**Os (Pm-3m): volume per atom required for a given pressure**

We look for the volume per atom at which Os (Pm-3m) has a pressure of −12 GPa, within 2 GPa. The runs use RPBE in VASP. The calculations are restricted to the settings 15.588, 16.265, 17.62, 18.298 and 18.976 Å³.

A first calculation at 15.588 Å³ returns 26 GPa. With the value too high, the next setting is chosen on the side indicated by physics: a smaller volume means a higher pressure. This gives 17.62 Å³, with the result −9 GPa. Since the last step fell short, 18.298 Å³ is tried next. The result is −17 GPa. Result: no setting is within the tolerance. The target −12 GPa is bracketed by the neighbours 17.62 Å³ and 18.298 Å³, but both miss it. Closest: 17.62 Å³, with −9 GPa. Linear estimate for the target: about 17.87 Å³.